## CsPbCl3 (cubic perovskite): biaxial strain in the (001) plane for a specified minimum direct gap

Goal: a minimum direct gap of 1.800 eV for CsPbCl3 (cubic perovskite), within 0.020 eV, set by biaxial strain in the (001) plane. All runs are PBEsol calculations in FLEUR. Permitted settings for the runs are -3, -2, -1 and 0 %. Intermediate values are not available.

A first calculation at −1 % yields 1.658 eV. The value is below target. To find the direction, the next run is at 0 %: 1.806 eV. The target is met within the tolerance, which ends the search.